We look for a defect formation energy of 1.178 eV, within 0.200 eV, among 11 point defects in crystals that contain molybdenum. Each candidate gets its own PBEsol calculation in VASP 6.6.1.

For each candidate, the maximum shift of a host atom is known from earlier calculations. The table shows these values.

```
candidate,crystal structure,defect,max. shift of a host atom (Å)
MgMoH2O5,P-1,"O vacancy (site 2 of 5), cell of 35 atoms",0.599
Hf2Mo2C3,R3m,"C vacancy (site 1 of 3), cell of 27 atoms",0.151
WMo3Si8,C2/m,"Si vacancy (site 4 of 4), cell of 35 atoms",0.101
W2Mo3N5,P-6m2,"N vacancy (next to 6 Mo), cell of 39 atoms",0.100
Re3MoTe4S4,R3m,"S vacancy (next to 3 Re), cell of 23 atoms",0.041
W4MoSi10,Immm,"Si vacancy (next to 1 Mo, 5 Si and 4 W), cell of 29 atoms",0.134
GaMo3,Pm-3n,"Ga-on-Mo antisite, cell of 32 atoms",0.031
Ba2TiMoO6,P4/mmm,"Ti-on-Ba antisite, cell of 30 atoms",0.269
Ti2Mo2C3,R3m,"Mo-on-Ti antisite (site 2 of 2), cell of 28 atoms",0.028
TiAl2Mo3C2,P3m1,"Ti vacancy, cell of 31 atoms",0.106
W3Mo5,C2/m,"Mo-on-W antisite (next to 4 Mo and 4 W), cell of 32 atoms",0.004
```

Earlier results for point defects in crystals that contain molybdenum show that a larger maximum shift of a host atom mostly goes with a higher defect formation energy. This guides the choice among these candidates.

1. The Si vacancy in W4MoSi10 is calculated first and gives 2.920 eV.
2. Too high. Next comes the Mo-on-W antisite in W3Mo5, whose maximum shift of a host atom is smaller at 0.004 Å. Its result is -0.025 eV.
3. A linear estimate from the last two results points to a maximum shift of a host atom of about 0.057 Å. The closest candidate left is the S vacancy in Re3MoTe4S4, with 0.041 Å. Its result is 4.016 eV.
4. Drawing a straight line through the last two points gives a maximum shift of a host atom near 0.015 Å. The Mo-on-Ti antisite in Ti2Mo2C3, at 0.028 Å, is the nearest remaining choice. It yields 0.904 eV.
5. The value falls short. A larger maximum shift of a host atom should help, so the Ga-on-Mo antisite in GaMo3 (0.031 Å) is next. It gives 1.120 eV.

The Ga-on-Mo antisite in GaMo3 gives 1.120 eV and meets the target. The search needed five runs.